Among 10 crystals of three elements, which one has a mean nearest-neighbour distance of 3.15 Å (within 0.03 Å)? We compute candidates singly with PBEsol in VASP.

For each candidate, the mean atomic mass is already known:

```
candidate         mean atomic mass (u)
VOF (P2_1/c)                        29
NaAgSe (P4/nmm)                     70
Al3Ni2Au3 (P4mm)                    99
Hg2SnPb (Cmmm)                     182
PtRu2W (Heusler)                   145
Cu6Sb3As (R-3m)                     82
Al6Cu2Ru (Cmcm)                     43
Ga3RuC4 (Immm)                      45
CuSbS2 (P3m1)                       62
GaIn4N5 (I-4)                       60
```

To choose candidates, we use a trend from earlier results: among crystals of three elements, a higher mean atomic mass mostly comes with a larger mean nearest-neighbour distance.

A first calculation for CuSbS2 yields 2.38 Å. We need a higher mean atomic mass and take PtRu2W, with 145 u. It returns 2.66 Å. Since the value is too low, we choose Hg2SnPb, with a higher mean atomic mass of 182 u, and obtain 3.16 Å. The result satisfies the target 3.15 Å, so the search ends here. It takes three runs.